**Biaxial strain in the (0001) plane as a means of setting the density of Cd2TeS (P3m1)**

The aim here is to find the biaxial strain in the (0001) plane for which Cd2TeS (P3m1) has a density of 5.38 g/cm³, within 0.01 g/cm³, using PBEsol calculations in SIESTA 5.4.2. Runs are limited to -0.75, 0, +0.75 and +1.5 %, and no intermediate settings are available.

Starting at 0 %, we obtain 5.43 g/cm³. Physically, stretching a crystal usually lowers its density. As the value so far is too high, the next run was made with +1.5 %, which yields 5.34 g/cm³. The last two results define a straight line that meets the target at about +0.83 %. At +0.75 %, the nearest setting available, the value is 5.38 g/cm³. This lies within the tolerance, and the search is complete after three runs in total.

The runs described above are listed in the table below in the order in which they were carried out.

| strain (%) | density (g/cm³) |
|---|---|
| 0 | 5.43 |
| 1.5 | 5.34 |
| 0.75 | 5.38 |